I am searching for the pressure that brings the volume per atom of YGa2N3 (Cm) to 12.727 Å³, within 0.030 Å³. Each run is a PET-OMAD-S calculation in UPET 0.3.1. I can only run the calculations at 0, 2.5, 5 and 7.5 GPa.

I started at 5 GPa and got 12.948 Å³. Result is too high. From physics, pressure lowers the volume per atom. Next I ran 7.5 GPa, and it gave 12.726 Å³. Good enough: the result is within tolerance, and I made two runs in total. For exactly 12.727 Å³, interpolation between runs gives a setting of about 7.49 GPa.